**Determination of the share of Te replaced by S at which ZnCd3Te4 (P-43m) attains a target lattice parameter a**

The question addressed here was at which share of Te replaced by S the lattice parameter a of ZnCd3Te4 (P-43m) would equal 5.90 Å to within 0.03 Å. It was answered with Stillinger-Weber calculations in LAMMPS. The grid of settings comprised 0, 25, 50, 75 and 100 % only.

The first run, at 25 %, gave 6.22 Å. The result exceeded the target. With only one point available, the direction of change was unknown, and a further run at 50 % gave 6.06 Å. A linear estimate from the last two runs placed the target near 75 %, so the next run was made at 75 %, the closest available setting. It gave 5.90 Å. This was within the tolerance, and the search ended.

In the order of execution, the runs described in this section were as follows.

```
share replaced (%),a (Å)
25,6.22
50,6.06
75,5.90
```